Determination of the biaxial strain in the (010) plane that gives Sn4Te2SeS5 (Cm) a specified volume per atom

The aim is to determine at which biaxial strain in the (010) plane the volume per atom of Sn4Te2SeS5 (Cm) reaches 26.91 Å³, within 0.09 Å³. This is addressed with calculations at the PBEsol level in VASP 6.6.1. Calculations are available only at 0, +1.5, +3 and +4.5 %.

Initially, a run is made at +4.5 %. It returns 27.52 Å³. So far the result is too high. It is known that stretching a crystal usually gives it more volume. The search therefore moves to +3 %, and the result there is 26.90 Å³. This satisfies the tolerance. The search therefore ends, having required two runs in total.